**Tuning the lattice parameter a of W2Te3Se (P3m1) by varying the pressure**

Runs with PBE+D3(BJ) in the unnamed plane-wave code were used to locate the pressure at which the lattice parameter a of W2Te3Se (P3m1) equals 3.414 Å to within 0.004 Å. The set of possible settings is fixed: 0, 1.5, 3 and 4.5 GPa.

I started at 0 GPa, which gives 3.443 Å. So far the value is too high. The next setting follows from the fact that pressure usually shortens the lattice parameters, which points to 1.5 GPa. Its result is 3.421 Å.

Still short of the target, though moving the right way. A run further on at 3 GPa gives 3.401 Å. Settings 1.5 GPa and 3 GPa are neighbours, and their results enclose 3.414 Å. Neither is close enough. The nearest result is 3.421 Å, from 1.5 GPa. Drawing a straight line between the two, the target would be reached near 2.0 GPa.